Using evGW0@r2SCAN in VASP, we looked for the share of Se replaced by Te at which the band gap of MgSe (rock salt) comes to 1.907 eV, allowing a deviation of 0.090 eV. Before the calculations, the structures were relaxed with a different method, r2SCAN. The available runs are restricted to 0, 25, 50, 75 and 100 %, and intermediate settings were not computed.

Starting at 75 %, we obtain 1.511 eV.

The value is below the target, but a single run gives no direction, so we tried 100 % next and obtained 1.504 eV.

The value moved away from the target, and the next run was therefore at 25 %, on the opposite side. It gives 2.602 eV.

With the target between the values at 25 % and 75 %, we tried 50 %, between the two, which yields 1.907 eV.

This lies within the tolerance around the target of 1.907 eV, so the search ends after four runs.